## Picking a crystal by its formation energy: a look at crystals that contain niobium

Which of 11 crystals that contain niobium has a formation energy of -1.0035 eV/atom, within 0.0200 eV/atom? To find out, we calculate the formation energy with PET-OMat-S in UPET 0.3.1, one candidate at a time.

The table below collects the mean nearest-neighbour distance of each candidate, taken from earlier calculations.

| candidate | mean nearest-neighbour distance (Å) |
|---|---|
| TaNb3As2N2 (Cm) | 2.36 |
| Ta2NbC3 (I4/mmm) | 2.23 |
| Nb4V2C3N3 (C2/m) | 2.14 |
| Nb2NiSe6 (P4_2/mnm) | 2.44 |
| Hf3NbSi8 (C222) | 2.60 |
| TaNbVN3 (P-6) | 2.06 |
| NbCo6Si3Ge3 (P6mm) | 2.38 |
| NbSiSnC (Cm) | 2.18 |
| Nb2CN (P-3m1) | 2.23 |
| Ta2NbCN2 (Ima2) | 2.12 |
| Ta2Nb2MoC5 (Imm2) | 2.21 |

Among crystals that contain niobium, a larger mean nearest-neighbour distance has mostly gone together with a higher formation energy in earlier results. That helps decide which candidate to try.

1. Our first calculation, for Hf3NbSi8, gives -0.4874 eV/atom.
2. That is too high, so the next pick has a smaller mean nearest-neighbour distance: TaNb3As2N2, at 2.36 Å. It gives -0.6537 eV/atom.
3. The value lies above the target. A crystal with a smaller mean nearest-neighbour distance should help, so Ta2Nb2MoC5 (2.21 Å) is next, giving -0.4394 eV/atom.
4. So Ta2Nb2MoC5 went the wrong way. The rule of thumb does not always hold, and the mean nearest-neighbour distance is only part of the picture. Since the value is above the target, a crystal with a smaller mean nearest-neighbour distance is chosen next. This is TaNbVN3 (2.06 Å), which gives -1.0167 eV/atom.

This is the crystal we were looking for.